## Finding the strain along [110] under uniaxial stress that gives Ba2SnO4 (I4/mmm) a set band gap

Unnamed-code calculations with r2SCANh+SOC guide the search. The target is a band gap of 4.19 eV for Ba2SnO4 (I4/mmm), within 0.01 eV. We vary the strain along [110] under uniaxial stress. The crystal structures come from an earlier relaxation with r2SCAN. Only a fixed set of settings is available: -1, 0, +1 and +2 %.

The search starts at 0 %, with a result of 4.27 eV. The result lies too high. A single run cannot show the trend. We test +2 % and get 4.19 eV. This lies within the tolerance of the target, so the search ends.